The question here is which of 12 films with (100) faces has a minimum direct gap of 1.80 eV, within 0.20 eV. The minimum direct gap is calculated for one candidate at a time with r2SCAN in VASP 6.6.1.

The table below lists the mean nearest-neighbour distance of each candidate, as known from earlier calculations.

| candidate | crystal structure | film | mean nearest-neighbour distance (Å) |
|---|---|---|---|
| Zn5SeS4(100) | Imm2 | 5.7 Å | 2.29 |
| ZrSeO(100) | P4/nmm | 9.1 Å | 2.36 |
| ZnCd2SeS2(100) | I-4m2 | 4.1 Å | 2.38 |
| Al2GaSbAs2(100) | I-4m2 | 6.3 Å | 2.49 |
| HfSiO4(100) | P-42_1m | 9.0 Å | 1.73 |
| Si4SnC(100) | Imm2 | 3.6 Å | 2.08 |
| ZrHfS4(100) | I-4m2 | 7.6 Å | 2.44 |
| Sc2GeTe4(100) | I-4m2 | 5.9 Å | 2.78 |
| Ga2Te5(100) | I4/m | 11.8 Å | 2.67 |
| AlGa2Sb2As(100) | Imm2 | 8.6 Å | 2.55 |
| LaZnSbO(100) | P4/nmm | 6.3 Å | 2.46 |
| CsCSN(100) | Pnma | 4.1 Å | 1.77 |

In earlier results for films with (100) faces, crystals whose mean nearest-neighbour distance is larger mostly have a minimum direct gap that is smaller, which serves as a guide for the selection. For LaZnSbO(100), the first crystal calculated, the minimum direct gap is 0.50 eV. With the last result too low, Zn5SeS4(100) is chosen next for its smaller mean nearest-neighbour distance of 2.29 Å. Its calculation gives 2.88 eV. A straight line through the last two results puts the target at a mean nearest-neighbour distance of about 2.37 Å. Of the remaining candidates, ZnCd2SeS2(100) comes closest with 2.38 Å, and it gives 2.37 eV. With the last result too high, ZrHfS4(100) is chosen next for its larger mean nearest-neighbour distance of 2.44 Å. Its calculation gives 1.56 eV. The search ends here without a match. Taken together, the results so far and the rule that guided the search place the wanted crystal at a mean nearest-neighbour distance between 2.38 Å and 2.44 Å, yet none of the untried candidates falls in that range. The closest result came from ZrHfS4(100), at 1.56 eV.